Candidates from a set of 15 crystals that contain boron are calculated in turn, with PET-OMAD-S in UPET 0.3.1, until one has a volume per atom within 0.50 Å³ of 8.67 Å³. For all candidates, the mean atomic mass is known in advance. The values are as follows.

| candidate | mean atomic mass (u) |
|---|---|
| AlGaIn5BP8 (Pm) | 58.09 |
| B3PC6N2 (P1) | 13.62 |
| NbBO4 (I4_1/amd) | 27.95 |
| LuY2B6 (R-3m) | 46.40 |
| In4BP5 (Cm) | 62.50 |
| Mg3B5C (Amm2) | 15.44 |
| Al2B3As5 (R3m) | 46.10 |
| In2B3P5 (Imm2) | 41.69 |
| TaB (Cmcm) | 95.88 |
| AuB3P3 (Pm) | 46.05 |
| AlB2As3 (I-4m2) | 45.56 |
| LuBS3 (R-3c) | 56.39 |
| Sc2In2BN5 (R3m) | 40.04 |
| In2B5P7 (R3m) | 35.75 |
| Ga3B2Sb2P3 (R3m) | 56.72 |

For crystals that contain boron, earlier results indicate that the volume per atom is mostly larger where the mean atomic mass is higher. This serves as a guide.

The first candidate is AlGaIn5BP8. Its volume per atom comes out as 22.07 Å³.

The result exceeds the target. The next candidate should have a lower mean atomic mass, and B3PC6N2, at 13.62 u, is chosen. It yields 6.60 Å³.

The last two results, taken on a straight line, point to a mean atomic mass near 19.57 u. The next candidate is therefore Mg3B5C, at 15.44 u, which gives 9.08 Å³.

This crystal is the one sought, and the search ends.